Which of 10 crystals that contain indium has a minimum direct gap of 0.56 eV, to within 0.08 eV? Each candidate is calculated in turn with vdW-DF-cx in VASP. Earlier calculations give the following volume per atom for the candidates:

```
candidate   structure  volume per atom (Å³)
Ca2TaInO6      P4/mmm                  13.4
GaInN2           P3m1                  13.5
Y2Sc2InN5        C2/m                  12.8
AlGa2InSe4       P3m1                  25.7
GaInS2         P6_3mc                  23.7
InCuO2           R-3m                  13.8
Sc2Al2InN5       C2/m                  10.4
TaInSn2O6      P4/mmm                  13.7
In4TeSe2S        P3m1                  29.9
TaInPb2O6      P4/mmm                  13.8
```

Candidates are picked using a trend seen in earlier results for crystals that contain indium, where a larger volume per atom mostly goes with a smaller minimum direct gap. Starting with TaInSn2O6, the result is 1.78 eV. The value is above the target. The next candidate has a larger volume per atom: AlGa2InSe4, at 25.7 Å³, which gives 0.89 eV. Drawing a straight line through the two latest results gives a volume per atom of about 30.1 Å³. In4TeSe2S, with 29.9 Å³, is the nearest of those remaining and gives 0.29 eV. The search ended without a match. Going by the results so far and the rule that guided the search, the wanted crystal should have a volume per atom between 25.7 Å³ and 29.9 Å³, but none of the untried candidates falls within that range. The closest result was that of In4TeSe2S, at 0.29 eV.